# Crystals of space group P-6m2: locating a target volume per atom

This entry seeks, among 15 crystals of space group P-6m2, one with a volume per atom of 21.7 Å³, within 0.7 Å³. The volume per atom is calculated for one candidate at a time with PET-OMat-S in UPET 0.3.1.

Below, the candidates appear with their mean atomic mass, which is known in advance.

<table>
<tr><th>candidate</th><th>mean atomic mass (u)</th></tr>
<tr><td>Cd3Te2Se</td><td>111.90</td></tr>
<tr><td>WMo7N8</td><td>60.47</td></tr>
<tr><td>Sr2AgAuAs2</td><td>104.99</td></tr>
<tr><td>Sr2Cd5Pd5</td><td>105.78</td></tr>
<tr><td>ZrTaC2</td><td>74.05</td></tr>
<tr><td>Mg2TeSe</td><td>63.80</td></tr>
<tr><td>LaCdGe</td><td>107.98</td></tr>
<tr><td>Al3Ru</td><td>45.50</td></tr>
<tr><td>Ti4AlInC2</td><td>44.66</td></tr>
<tr><td>Hg2AsF</td><td>123.78</td></tr>
<tr><td>Ti2VCo2Ge</td><td>56.20</td></tr>
<tr><td>AlAu2Sn</td><td>134.91</td></tr>
<tr><td>Cr6AlSiC4</td><td>34.59</td></tr>
<tr><td>TiMo3N4</td><td>48.97</td></tr>
<tr><td>KGeAsCl2</td><td>51.51</td></tr>
</table>

Earlier results for crystals of space group P-6m2 show that those with a higher mean atomic mass mostly have a larger volume per atom. This guides the choice among the candidates. Al3Ru comes first. Its volume per atom is 15.4 Å³. Since the result falls short of the target, ZrTaC2 follows, its mean atomic mass being higher at 74.05 u. The result is 12.0 Å³. With ZrTaC2, the result moves the wrong way, which shows that mean atomic mass alone does not decide the outcome. With the result too low, Hg2AsF is chosen for its higher mean atomic mass of 123.78 u. It returns 24.7 Å³. On a straight line through the previous two results, the target falls at a mean atomic mass of about 112.03 u. Next is Cd3Te2Se (111.90 u), giving 27.4 Å³. The rule of thumb fails for Cd3Te2Se, whose result moved away from the target. The search continues with this in mind, as mean atomic mass is not all that matters. With the result too high, Sr2Cd5Pd5 is chosen for its lower mean atomic mass of 105.78 u. It returns 22.2 Å³. With this result, the crystal sought has been found, and the search stops after five runs.